# Finding the pressure that brings CdSe (wurtzite) to a chosen minimum direct gap

We look for the pressure that brings the minimum direct gap of CdSe (wurtzite) to 1.140 eV, within 0.008 eV, using rSCAN calculations in GPAW 26.7.0. Only the settings 0, 1, 2 and 4 GPa are available for calculation.

The first run, at 0 GPa, gives 1.051 eV.

The search starts at an extreme setting, and the value there is too low. That leaves only one direction to go. Setting 2 GPa comes next and yields 1.135 eV.

This one is within the tolerance, and the search finishes.